Selection among crystals that contain sulfur of a crystal with a prescribed band gap

A band gap of 1.803 eV, within 0.100 eV, is to be found among 16 crystals that contain sulfur. Calculations with HSE03 in VASP are carried out for one candidate at a time. The geometries had been obtained in advance by relaxation with PBE. The following table gives the mean atomic mass of the candidates, which is available before any calculation is made.

```
candidate	mean atomic mass (u)
Pb2SeS (Pmm2)	131.36
Y2SO2 (P-3m1)	48.37
Mg2Cd2SeS3 (Cmmm)	56.07
Mg2Cd4TeS5 (P3m1)	65.51
Al2CuAgS4 (I-4)	44.20
Zn3TeS2 (I-4m2)	64.64
Li3PSe2S2 (Fmm2)	34.23
La2CdS4 (I-42d)	74.07
AlInS3 (P6_3/mmc)	47.60
Sn4SeS7 (R3m)	64.85
K5NaS3 (P-62m)	34.96
Cd3TeS2 (I-4m2)	88.16
Ag4SeS (Amm2)	90.42
Li2S (antifluorite)	15.31
Ge3SnSe2S2 (Imm2)	69.83
Li2AlBS4 (I-4)	22.49
```

The selection makes use of the observation, from earlier results for crystals that contain sulfur, that a higher mean atomic mass is mostly accompanied by a smaller band gap. The first candidate is Mg2Cd4TeS5, for which a band gap of 1.034 eV is obtained. A crystal with a lower mean atomic mass is needed because the last value is too low. The choice falls on Y2SO2 (mean atomic mass 48.37 u), which gives 3.935 eV. A linear estimate from the last two results puts the target at a mean atomic mass of about 60.97 u. The closest remaining candidate is Zn3TeS2 (64.64 u), for which 1.862 eV is obtained. The target of 1.803 eV is met within the tolerance, and the search among the crystals ends here.